### Tuning the mean nearest-neighbour distance of Ag (bcc) by adjusting the pressure

We set out to find which pressure gives Ag (bcc) a mean nearest-neighbour distance of 2.79 Å, within 0.01 Å, by calculating with rSCAN in GPAW. The calculations can only be run at a fixed set of settings, however: 0, 2.5, 5, 7.5 and 10 GPa.

The opening run is made at 0 GPa and returns 2.83 Å. So far the value is too high. Since pressure usually brings the atoms closer together, the next setting to try is 2.5 GPa, which gives 2.81 Å. A linear estimate from the last two runs points to roughly 5.0 GPa, so the next run is at 5 GPa, the nearest available, giving 2.79 Å. This falls within the tolerance of the target, and the search ends after three runs.